**Searching for a wanted band gap across crystals that contain bismuth**

Our goal is a crystal with a band gap of 0.70 eV, within 0.10 eV, chosen from 11 crystals that contain bismuth. The calculations use r2SCAN in the unnamed code, and we run them for one candidate at a time. The following table gives the mean atomic mass of each candidate. These values are known before the search begins.

| candidate | mean atomic mass (u) |
|---|---|
| ScBi2 (cubic Laves) | 154 |
| Ba2TaBiO6 (Fm-3m) | 76 |
| Cs3Bi (Fm-3m) | 152 |
| B2BiSb (P-4m2) | 88 |
| LuBi2ClO4 (P4/mmm) | 87 |
| BiSe2 (rutile) | 122 |
| Cs2AgBiF6 (Fm-3m) | 70 |
| Bi4Ge3O12 (I-43d) | 66 |
| BiTe (P6_3/mmc) | 168 |
| RuBi (zinc blende) | 155 |
| Bi2Te2Se (R-3m) | 150 |

Earlier calculations on crystals that contain bismuth show a trend that guides our choice: crystals of this kind with a higher mean atomic mass mostly have a smaller band gap.

To begin, we calculate Cs2AgBiF6 and obtain a band gap of 3.19 eV. Since the value exceeds the target, the next candidate should have a higher mean atomic mass. The calculation for BiSe2, whose mean atomic mass is 122 u, gives 0.00 eV. Since the value is too low, a crystal with a lower mean atomic mass is chosen next. This is B2BiSb, with 88 u, and it gives 0.75 eV. This matches the target of 0.70 eV, so this crystal is the one we were looking for. The search took three runs.